# Searching films with (11-20) faces for a target electron affinity

The question is which of 10 films with (11-20) faces has an electron affinity of 3.947 eV within 0.040 eV. To answer it, we calculate the electron affinity with PBE+D4 in CP2K, taking the candidates one by one. From earlier calculations we already know the band gap of each candidate, as listed in the following table.

```
candidate          crystal structure                    film  band gap (eV)
KBrO3(11-20)                     R3m                  11.8 Å            3.7
ZnCdTe2(11-20)                  P3m1                   6.8 Å            2.0
CaCdF4(11-20)                   R-3m                   3.8 Å            4.2
LiInS2(11-20)                      –   8 Å, S at the surface            2.4
Cd2HgSeS2(11-20)                P3m1                   8.4 Å            1.3
Li2In2TeS3(11-20)                  –  8 Å, Te at the surface            1.8
Li2In2SeS3(11-20)                  –  8 Å, Se at the surface            2.2
Li2In2S3O(11-20)                   –   8 Å, O at the surface            2.3
BP(11-20)                   wurtzite                   8.0 Å            1.1
B2SbAs(11-20)                    R3m                   3.5 Å            1.0
```

Earlier results for films with (11-20) faces show that those with a larger band gap mostly have a smaller electron affinity, and this guides our choice among the candidates.

For the first candidate, ZnCdTe2(11-20), the electron affinity comes to 3.366 eV. To raise the result, a candidate with a smaller band gap is selected: B2SbAs(11-20) (1.0 eV), giving 3.935 eV. This crystal thus meets the target of 3.947 eV within the tolerance, and the search is complete after two runs.